This part asks at which thickness of a film with (110) faces the ionisation energy of GaAs (zinc blende) comes to 4.863 eV, with a tolerance of 0.004 eV. To answer this, calculations were run with PBE+D3(BJ) in VASP. The crystal structures used here had been relaxed beforehand with a different method, PBEsol. It should be kept in mind that runs are possible only at 4, 10, 16 and 22 Å.

The search starts at 10 Å, where the result is 4.895 eV. Because the result is too high and the direction is not yet known, a second run is made at 4 Å. This gives 5.185 eV.

This moved away from the target, so the next run goes in the other direction, to 16 Å. This gives 4.873 eV. The last step went the right way but not far enough, so the next run goes further, to 22 Å. This gives 4.864 eV. With this value inside the tolerance, the search is finished.